We want a crystal with a band gap of 4.7 eV, within 0.2 eV, from a list of 13 crystals of four elements. Method: r2SCAN, program: VASP 6.6.1, one candidate per run. Before these calculations, all structures had been relaxed with PBEsol. Known mean atomic mass values for the candidates:

```
candidate   structure  mean atomic mass (u)
Mg3TeSeS         P3m1                    52
ScAl2GaN4        R-3m                    28
Ba2NbSbTe6      P-3m1                   125
CdFeTeS          Pmmm                    82
Hg3PbTe3Se     P4/mmm                   159
Cs4WSnCl12     P4/mmm                    70
Al2GaB3N6          Cm                    20
Cs3BiSbBr9       P3m1                   103
Sr2TaAlO6       Fm-3m                    48
Cd4TeSeS2       P-4m2                    90
HfVAl2Sb2        F222                    88
GaFe2AgTe4         C2                   100
YScPt2Sb2       P-4m2                   128
```

Earlier work on crystals of four elements suggests a rule of thumb: where the mean atomic mass is higher, the band gap is mostly smaller. We follow it here. We started with GaFe2AgTe4. Its band gap comes out at 0.0 eV. That falls short. Trying a lower mean atomic mass with Al2GaB3N6 (20 u) gives 4.7 eV. This is the crystal we were looking for, found after two runs.